# Finding the pressure that gives W4TeSe4S3 (P3m1) the wanted minimum direct gap

The question is at which pressure the minimum direct gap of W4TeSe4S3 (P3m1) reaches 0.62 eV, within 0.01 eV. We answer it with rev-vdW-DF2 calculations in CP2K. Runs exist for 0, 0.5, 1, 1.5 and 2 GPa. Those are the only settings we can pick from.

At 1 GPa, the first calculation comes out at 0.64 eV. That's over the target, and a single run doesn't show the direction. So we try 0 GPa, and that gives 0.59 eV.

If we draw a straight line through the last two runs, it reaches the target at about 0.60 GPa. The nearest setting we can use is 0.5 GPa, and that gives 0.62 eV. So the result falls within the tolerance, and the search is finished after three runs.